A worked search: volume per atom across crystals that contain oxygen

Which of 10 crystals that contain oxygen has a volume per atom of 36.387 Å³, to within 0.600 Å³? We calculate the volume per atom for one candidate at a time, using PET-MAD-S 1.6 in UPET. The table below lists the mean atomic mass of each candidate, which is already known.

```
candidate  structure  mean atomic mass (u)
Ba2Ta2O7       Fd-3m                 68.05
NaNbO3          Pnma                 32.78
WMo2TeO12       Imm2                 43.46
CsAlO2         Fd-3m                 47.97
Ba2AgClO2       R-3m                 75.00
Ba2I2O          Ibam                108.89
RbW2O6         Fd-3m                 61.02
Sc2TaVO8         I-4                 37.48
In2O3           Pbcn                 55.53
GaInO3            R3                 46.51
```

A helpful pattern from earlier results on crystals that contain oxygen is that a higher mean atomic mass usually comes with a larger volume per atom. We follow it when choosing.

1. The search starts with WMo2TeO12, for which we obtain 13.684 Å³.
2. Too low. Following the rule of thumb, we move to a higher mean atomic mass and try Ba2I2O (108.89 u), which gives 36.330 Å³.

This is within the tolerance, so this crystal is the one we were looking for.